Selecting from crystals of space group C2/m that contain fluorine by band gap on the k-point mesh

Using PBE+U in VASP 6.6.1, candidates from 11 crystals of space group C2/m that contain fluorine are calculated one after another until one has a band gap on the k-point mesh of 1.98 eV, within 0.10 eV. A gap below 0.1 eV counts as zero. The formation energy of each candidate, known from earlier calculations:

| candidate | formation energy (eV/atom) |
|---|---|
| K2LiFe3F12 | -2.832 |
| Mn4Sn2O9F2 | -1.813 |
| Li5NiF8 | -2.847 |
| Co4Pb2O9F2 | -1.304 |
| Rb2LiFe3F12 | -2.849 |
| Na2Cr2O3F2 | -2.260 |
| K2LiCo3F12 | -2.562 |
| Fe4Sn2O9F2 | -1.887 |
| Sr2Ni3F10 | -3.063 |
| Cs2LiFe3F12 | -2.870 |
| LiTi2VF11 | -3.514 |

Guide for crystals of space group C2/m that contain fluorine, from earlier results: a higher formation energy mostly comes with a smaller band gap on the k-point mesh.

Cs2LiFe3F12 is run first and yields 3.24 eV.

That is too high, so a crystal with a higher formation energy is next: Na2Cr2O3F2, at -2.260 eV/atom. It gives 0.97 eV.

A straight line through the last two results puts the target at a formation energy of about -2.531 eV/atom. Of those left, K2LiCo3F12 comes nearest (-2.562 eV/atom) and gives 1.92 eV.

With this result the search is complete: this crystal meets 1.98 eV.